For Ba2TiSnO6 (P4/mmm), which biaxial strain in the (001) plane gives a density of 6.660 g/cm³, within 0.010 g/cm³? I find out by running SevenNet-l3i5 calculations in SevenNet 0.13.0. Keep in mind that the calculations cover just -3, -2, -1 and 0 %. Values in between were not computed.

Starting at 0 %, I obtain 6.417 g/cm³. With the value too low, I look at what we know: stretching a crystal usually lowers its density. This points me to -2 %, and that run gives 6.583 g/cm³.

Drawing a straight line through the last two results, I expect the target near -2.9 %. I run the closest available setting, -3 %, and get 6.665 g/cm³. That is within the tolerance, which ends the search.

Here are all of these runs in one table, in the order I carried them out.

| strain (%) | density (g/cm³) |
|---|---|
| 0 | 6.417 |
| -2 | 6.583 |
| -3 | 6.665 |